# Finding the biaxial strain in the (010) plane at which TiTaSi4 (F222) has the wanted volume per atom

Using PBEsol in CP2K, we search for the biaxial strain in the (010) plane that brings the volume per atom of TiTaSi4 (F222) to 13.99 Å³, accepting any result within 0.05 Å³. The available settings are -2, -1, 0, +1 and +2 %, and any answer must come from this list.

The first run, at 0 %, gives 14.21 Å³.

Our current value was too high. Physics helps here: stretching a crystal usually gives it more volume. That fixes the side of the next setting, -2 %, and the run there gave 13.74 Å³.

From a linear estimate through the last two points, the target lies near -0.9 %. We ran the closest available setting, -1 %, and obtained 13.97 Å³.

With 13.97 Å³ at -1 %, the target is reached, and the search is complete after three runs.